Search over share of Cu replaced by Ag for a target Young's modulus in CuI (zinc blende)

Goal: a Young's modulus of 42 GPa (within 1 GPa) for CuI (zinc blende), reached by changing the share of Cu replaced by Ag. Calculations were done with PET-OMAD-S in UPET. Runs were only possible at 0, 25, 50, 75 and 100 %.

The search began at 50 %. The result was 26 GPa. The value was below the target. Since the direction was not yet known, we tried 0 % next and got 41 GPa. The value was within the tolerance, so we stopped after two runs.